Calculations with PBEsol, performed in CP2K, are used to determine the pressure at which TiPd4Ge (P-6m2) attains a mean nearest-neighbour distance of 2.5307 Å, within 0.0020 Å. The setting can take only the values 0, 3, 6 and 9 GPa, and no others are available for calculation.

At 0 GPa, the first run yields 2.5652 Å.

At this stage the result was too high. It is known that pressure usually brings the atoms closer together. Accordingly, the search moved to 6 GPa, where the calculated value was 2.5420 Å.

A straight line through the last two runs reaches the target at about 8.9 GPa. The nearest available setting, 9 GPa, gives 2.5315 Å.

As this is within the tolerance of the target value, no further runs were made. The search required three runs.